This brief records a search for the strain along [0001] under uniaxial stress that brings the density of Co3Si (P6_3/mmc) to 8.023 g/cm³, to within 0.006 g/cm³, using GFN1-xTB as implemented in tblite 0.8.0. The runs were restricted to 0, +1, +2 and +3 %, and no other settings can be evaluated.

Starting at 0 %, the value obtained is 8.105 g/cm³.

At this stage the result is too high. It is known that stretching a crystal usually lowers its density. The search therefore moves to +2 %, where the value is 8.026 g/cm³.

With this result inside the tolerance, the search stops.